## Finding the strain along [110] under uniaxial stress at which AlIn2As3 (I-4m2) reaches a target volume per atom

We want the strain along [110] under uniaxial stress at which AlIn2As3 (I-4m2) has a volume per atom of 27.33 Å³. A tolerance of 0.01 Å³ is allowed. The runs use MACE-MPA-0 in MACE. The setting is limited to a fixed set. It can take -3, -2, -1 and 0 %, and nothing in between.

First run: 0 %. Result: 27.40 Å³.

We try −2 % next, because the value is too high and stretching a crystal usually gives it more volume. The run gives 27.28 Å³.

A straight line through the last two runs reaches the target at about −1.2 %. The nearest available setting is −1 %. It gives 27.34 Å³.

The tolerance is met, and no further run is needed.